In this part I wanted to find out which of 10 films that contain silicon has a work function of 4.66 eV, within 0.03 eV. I calculated the work function for one candidate at a time with PBEsol in the unnamed plane-wave code.

I started from earlier calculations of the mean nearest-neighbour distance, which I collected for all candidates in this table:

```
candidate         crystal structure                     film  mean nearest-neighbour distance (Å)
WMoSi4(110)                    Imma                    5.9 Å                                 2.42
Ni3Pd2PtSi3(010)               Amm2                   21.0 Å                                 2.34
TaSi2(11-20)                 P6_222                    8.7 Å                                 2.53
Ti4Si2GePb(010)                   –   7 Å, Pb at the surface                                 2.62
W3Si4Ge2(100)                  C2/m                   11.9 Å                                 2.51
TiSi2(110)                     Fddd                    8.2 Å                                 2.50
W3Si5Ge(100)                   Fmm2                    4.6 Å                                 2.54
W2SiGe(11-20)                 P-6m2                    7.8 Å                                 2.49
CoRuSi2(100)                   P2_1                    9.1 Å                                 2.30
LaPt2SiGe(010)                    –  11 Å, La at the surface                                 2.57
```

I chose the next candidate based on earlier results for films that contain silicon, where a larger mean nearest-neighbour distance usually comes with a smaller work function.

1. My first calculation was for Ti4Si2GePb(010), with a result of 4.19 eV.
2. Because the result was too low, I looked for a smaller mean nearest-neighbour distance and chose W2SiGe(11-20) at 2.49 Å. I got 4.63 eV.

This crystal matches the target of 4.66 eV within the tolerance, which ended my search.